The question here is which of 12 crystals of space group F-43m has a density of 10.33 g/cm³, to within 0.30 g/cm³. We calculate the density for one candidate at a time with AM05 in VASP. For every candidate, the mean atomic mass is known in advance and is listed below.

| candidate | mean atomic mass (u) |
|---|---|
| Fe2CoGe | 60.81 |
| Mg4GaRe | 58.86 |
| MnAlNiSn | 64.83 |
| CoNi2Ru | 69.35 |
| Fe2CoSn | 72.33 |
| TiAlRuW | 89.94 |
| Fe2CoPb | 94.46 |
| TiTaAlW | 109.91 |
| TaRuWMo | 140.45 |
| MnAgPtGe | 107.63 |
| CsLiCrO4 | 36.55 |
| Fe2CoSi | 49.68 |

Previous results for crystals of space group F-43m point to a trend: a higher mean atomic mass mostly comes with a higher density. The search follows this trend. A first calculation, for Fe2CoSi, yields a density of 7.84 g/cm³. This is below the target, so we move to a crystal with a higher mean atomic mass, namely Fe2CoSn (72.33 u), which gives 9.45 g/cm³. The linear estimate from the last two results is a mean atomic mass of about 84.71 u. The closest remaining candidate is TiAlRuW, at 89.94 u, which gives 10.14 g/cm³. This crystal is the one sought, which ends the search after three runs.